Finding the pressure at which Na3ScAs2 (Cmmm) reaches a target lattice parameter a

This search targets a lattice parameter a of 8.04 Å (within 0.03 Å) for Na3ScAs2 (Cmmm) by varying the pressure. All runs use PBEsol in the unnamed code. I could only run calculations at 0, 2, 4 and 8 GPa, so the answer is restricted to these settings.

The initial run at 0 GPa gives a value of 8.54 Å. At this point my result was too high. It is known that pressure usually shortens the lattice parameters, so the next setting I chose was 2 GPa, and it yielded 8.37 Å. From a linear estimate based on the last two runs, I expect the target near 5.9 GPa. I run the closest available setting, 4 GPa, and obtain 8.23 Å. A straight line through the last two runs reaches the target at about 6.7 GPa. The nearest available setting is 8 GPa, which gives 8.04 Å. This is close enough to 8.04 Å to meet the tolerance, and I stopped there.